For ZrHf3O8 (Pmm2), the goal is a lattice parameter a of 3.545 Å within 0.001 Å, and the pressure that gives it is sought through PBEsol calculations in the unnamed code. Runs are possible at 0, 2, 4 and 6 GPa only, so the answer has to be one of these settings.

Starting at 0 GPa, the calculation gives 3.572 Å. It is known that pressure usually shortens the lattice parameters. With the current value too high, this points to 4 GPa, and the result there is 3.553 Å.

A straight line through the last two runs reaches the target at about 5.7 GPa. The nearest available setting is 6 GPa, which gives 3.545 Å. With 3.545 Å at 6 GPa, the target is met after three runs.